Which of 9 crystals that contain hafnium has a band gap of 1.4 eV, within 0.1 eV, was determined by calculating the band gap of the candidates one by one with GLLB-SC in GPAW. The crystal structures had been relaxed beforehand with r2SCAN+D3(BJ).

The candidates are listed below together with their known mean atomic mass.

```
candidate          mean atomic mass (u)
HfSeS (P2/m)                       96.5
ZrHf4Se10 (P-3m1)                 106.3
Hf2PtS6 (C2/m)                     82.7
HfPtSe2S2 (P3m1)                   99.3
ZrHf4Se10 (C2/m)                  106.3
ZrHfCl8 (P-1)                      55.3
HfS2 (CdI2 type)                   80.9
Hf2TiS6 (C2/m)                     66.4
ZrHf2SeS5 (P3m1)                   76.4
```

Candidates were selected with the help of earlier results for crystals that contain hafnium, which show that a higher mean atomic mass mostly coincides with a smaller band gap.

Initially, ZrHf4Se10 (C2/m) was calculated, and its band gap was found to be 1.1 eV. The result lay below the target. Accordingly, a candidate with a lower mean atomic mass was selected, namely HfPtSe2S2 (99.3 u), which gave 1.1 eV. This result is too low, so a crystal with a lower mean atomic mass was chosen next: HfSeS, whose mean atomic mass is 96.5 u. It gave 1.3 eV. This crystal is therefore the one that was sought, and the search was ended.